Density of NaBi (P4/mmm) as a function of pressure

This section determines, by PBEsol calculations in VASP, the pressure for which the density of NaBi (P4/mmm) is 7.24 g/cm³, within 0.02 g/cm³. Runs are restricted to the settings 0, 0.5, 1 and 1.5 GPa.

The initial run is made at 0 GPa and gives 6.93 g/cm³. At this stage the result was too low. It is known that pressure raises the density. Accordingly, the search moved to 0.5 GPa, where the calculated value was 7.04 g/cm³. A linear estimate from the last two runs places the target near 1.41 GPa. The closest available setting is 1.5 GPa, which gives 7.24 g/cm³. This satisfies the tolerance. In total the search comprised three runs.

A complete list of the runs, in the order in which they were made, is given in the table below.

<table>
<tr><th>pressure (GPa)</th><th>density (g/cm³)</th></tr>
<tr><td>0</td><td>6.93</td></tr>
<tr><td>0.5</td><td>7.04</td></tr>
<tr><td>1.5</td><td>7.24</td></tr>
</table>